The question is which share of Ti replaced by Hf brings the lattice parameter a of La2Ti2O7 (Fd-3m) to 10.484 Å, within 0.020 Å. Calculations with PBE in Quantum ESPRESSO answer it. The available settings are 0, 25, 50, 75 and 100 %. No others can be run.

Starting at 100 % yields 10.834 Å.

The first setting lay at the edge of the range. The resulting value was too high. The search could only continue in one direction. It continued with 75 %. The value there is 10.748 Å.

The result moved toward the target but did not reach it. A further step, to 50 %, gives 10.662 Å.

The value improved but still misses the target. The search moves on to 25 % and gets 10.575 Å.

The last step helped but fell short. At 0 %, further along, the result is 10.488 Å.

This matches the target within the tolerance. The search ends here.